The question addressed was at what biaxial strain in the (10-10) plane the volume per atom of Mg2Pt (P6_222) would be 18.684 Å³, with a tolerance of 0.050 Å³. It was answered by a series of r2SCAN calculations in VASP. Only the settings -2, -1, 0, +1 and +2 % were accessible to the calculations.

A first calculation was carried out at −1 % and gave 18.449 Å³. The current value was too low, and because stretching a crystal usually gives it more volume, the search turned to the side this implied. At +1 % the result was 18.924 Å³. A straight line through the last two results reached the target at about 0.0 %. The nearest available setting was 0 %, which gave 18.686 Å³. The value was within the tolerance, so the search concluded after three runs.